# Search among crystals of space group R-3m that contain nitrogen by minimum direct gap

Which of 9 crystals of space group R-3m that contain nitrogen has a minimum direct gap of 2.19 eV, within 0.04 eV, is determined by calculating the minimum direct gap for one candidate at a time with AM05 in SIESTA. Before these calculations, the structures were relaxed with PBEsol. The mean atomic mass is already known for each candidate and is listed below.

```
candidate    mean atomic mass (u)
SiGe5N8                     35.95
Ba10Br4N5Cl                 89.92
Hf5SiN8                     73.76
ScGaIn2N4                   50.04
Al3In2N5                    38.06
ScAl2GaN4                   28.08
Sc3In2N5                    43.45
Y2ScGaN4                    43.56
Ga3In2N5                    50.88
```

For crystals of space group R-3m that contain nitrogen, earlier results indicate that the minimum direct gap is mostly smaller where the mean atomic mass is higher. Candidates are chosen accordingly.

For Ga3In2N5, the first candidate, a minimum direct gap of 0.72 eV is obtained. A lower mean atomic mass is sought because the last value is too low. The candidate ScAl2GaN4 (28.08 u) is taken and gives 2.16 eV. This result is close enough to 2.19 eV, and the crystal is taken as the one sought. In total, two runs were made.